The question is at which biaxial strain in the (001) plane the density of Li4AlGa3O8 (P1) reaches 3.858 g/cm³, within 0.010 g/cm³, and PBEsol calculations in VASP are used to find it. The choice is restricted to -2.4, -1.2, 0, +1.2 and +2.4 %, since those are the only settings at which runs can be made.

At -2.4 %, the first result is 3.929 g/cm³.

At this point the result is too high. We know that stretching a crystal usually lowers its density, so the search moves to -1.2 %, and that run gives 3.881 g/cm³.

Continuing in the same direction to +1.2 %, since the previous step did not go far enough, gives 3.778 g/cm³.

Since the target falls between the values at -1.2 % and +1.2 %, 0 % was chosen as the next point, which yields 3.832 g/cm³.

The search ends without a match. Between -1.2 % and 0 %, two adjacent settings, the result passes through 3.858 g/cm³, but neither falls within the tolerance. The nearer of the two is -1.2 %, giving 3.881 g/cm³, and a linear estimate places the target near -0.6 %.